Looking through sheets that contain tellurium for the right ionisation energy

This search goes through 10 sheets that contain tellurium looking for an ionisation energy of 5.724 eV, within 0.030 eV. We run LDA in VASP 6.6.1 on one candidate at a time. For the geometry, we relied on structures relaxed earlier with r2SCAN. From previous calculations we know the band gap for every candidate. Here they are:

| candidate | band gap (eV) |
|---|---|
| BiSbTe2S | 0.722 |
| WTeSe | 1.262 |
| Bi2Sb2Te4SeS | 0.636 |
| MoTeSe | 1.228 |
| GaIn5Te6 | 1.254 |
| CdMoTeO6 | 3.251 |
| Ga4TeSeS2 | 1.684 |
| BiSbTe2Se | 0.607 |
| Ga2TeS | 1.554 |
| WTe2 | 1.011 |

For sheets that contain tellurium, past results suggest that a higher ionisation energy usually comes with a larger band gap. We pick candidates with that in mind.

1. Our first calculation, for MoTeSe, gives 5.323 eV.
2. The result is below the target, so the next pick has a larger band gap. That is Ga2TeS, with 1.554 eV, and it gives 5.730 eV.

This crystal meets the target of 5.724 eV, which completes the search.